Using LDA in SIESTA, runs at several settings of the pressure are made until the density of Ta2O5 (I4/mmm) lies within 0.02 g/cm³ of 5.83 g/cm³. Calculations are available only at 0, 2.5, 5 and 10 GPa.

We start at 10 GPa, which gives 6.09 g/cm³. Given that pressure raises the density and that the present value is too high, the next run uses 5 GPa. Its result is 5.92 g/cm³.

From a linear estimate through the last two points, the target lies at about 2.4 GPa. The run at the nearest available setting, 2.5 GPa, gives 5.83 g/cm³. The result lies within the tolerance, so the search stops here.